You wanted to know what biaxial strain in the (100) plane brings the density of YNbO4 (P2_1/c) to 5.254 g/cm³, give or take 0.006 g/cm³. I ran PET-OMAD-S calculations in UPET 0.3.1 to find out. I should mention that I'm limited to -1.5, -1, -0.5 and 0 %, and runs at any other setting aren't possible.

To begin with I did a run at 0 % and got 5.242 g/cm³. Because stretching a crystal usually lowers its density, a value that is too low tells you which side of the range to search. I therefore went to -0.5 % and got 5.272 g/cm³. None of the available settings gets within the tolerance. The target of 5.254 g/cm³ sits between the results for -0.5 % and 0 %, adjacent settings, and the better of them is 0 % with 5.242 g/cm³. A linear interpolation suggests the target would be reached at about -0.20 %.